Here it is shown how the biaxial strain in the (010) plane can be found at which the volume per atom of Nb2WMoS8 (Pmm2) equals 17.694 Å³ to within 0.060 Å³. Each run is a calculation with PBE+D3(BJ) in the unnamed plane-wave code. Calculations can be run only at the following settings: -2, -1, 0, +1 and +2 %.

First, the calculation is run at 0 %, giving 18.039 Å³.

So far the result is too high. It is known that stretching a crystal usually gives it more volume. Accordingly, -1 % is tried next, and 17.727 Å³ is obtained.

The result is close enough to the target, 17.694 Å³, and no further runs are needed. In total, two runs were made.